# Search among crystals of space group Cm for a set band gap

Which of 12 crystals of space group Cm has a band gap of 1.66 eV, within 0.10 eV? We calculate the band gap one candidate at a time with PBE+D3(BJ) in Quantum ESPRESSO 7.5. Before these calculations, all structures were relaxed with a different method, PBEsol.

The table below lists the mean atomic mass of each candidate, which is already known:

| candidate | mean atomic mass (u) |
|---|---|
| CsRbK2Se6 | 77.04 |
| AlGaIn2Se6 | 80.02 |
| B8P3N5 | 15.59 |
| Cd4TeSeS2 | 90.04 |
| GaIn4As5 | 90.36 |
| LuAlGa2O6 | 43.74 |
| AlGa2InO6 | 37.72 |
| Al2GaInO6 | 33.45 |
| Sn2P2IBr | 84.36 |
| In3Ag5S4 | 84.34 |
| AlGa5As2P4 | 54.11 |
| AlB5As2P4 | 29.56 |

Among crystals of space group Cm, a higher mean atomic mass has mostly gone with a smaller band gap in earlier results, and the search uses this as a guide.

The first result, for In3Ag5S4, is 0.00 eV.

Too low. The next choice is LuAlGa2O6, whose mean atomic mass of 43.74 u is lower, and its result is 2.97 eV.

The straight line through the last two results reaches the target at a mean atomic mass of about 61.65 u. Next is AlGa5As2P4, whose mean atomic mass of 54.11 u is nearest, and the result is 1.36 eV.

Status: no match found. The rule guiding the search, together with the results so far, puts the required mean atomic mass between 43.74 u and 54.11 u. None of the candidates not yet computed lies there. Closest result: AlGa5As2P4, with 1.36 eV.